Calculations with PET-MAD-S 1.6+D3(BJ), carried out in UPET 0.3.1, are used to find the pressure that brings the lattice parameter c of AlGa2Sb3 (Imm2) to 5.97 Å, within 0.01 Å. Runs exist for 0, 1.5, 3, 4.5 and 6 GPa only.

The first run, at 0 GPa, gives 6.11 Å.

The value so far is too high. Since pressure usually shortens the lattice parameters, the next setting is 1.5 GPa, on the side this points to. It gives 6.06 Å.

Drawing a straight line through the two latest results puts the target near 4.2 GPa. At 4.5 GPa, the nearest setting, the result is 5.97 Å.

Here the result is close enough to 5.97 Å to fall within the tolerance, which ends the search.